TiVSi2 (Cmmm): setting the lattice parameter b by changing the pressure

For TiVSi2 (Cmmm), the pressure is changed until the lattice parameter b is 4.18 Å, within 0.01 Å. All runs are done with RPBE in VASP 6.6.1. Only the values 0, 4, 8 and 12 GPa can be sampled in the calculations.

The starting point is 0 GPa. It gives 4.30 Å. The last value was too high. It is known that pressure usually shortens the lattice parameters. This points to 8 GPa as the next setting. The run gave 4.18 Å. This value is close enough to the target. The search is complete after two runs.